We sought the pressure at which the lattice parameter c of Zr2TiVSi4 (Pmmm) reaches 7.527 Å to within 0.003 Å, using PBE calculations in GPAW. Runs are available at 0, 2.5, 5 and 7.5 GPa and at no other settings.

At 0 GPa, the initial run gave a value of 7.573 Å. The value obtained so far was too high. Since pressure usually shortens the lattice parameters, the next run used 5 GPa, which gave 7.525 Å.

With this value inside the tolerance, the search was concluded. An interpolation between the runs indicates that 7.527 Å itself would be obtained at roughly 4.79 GPa.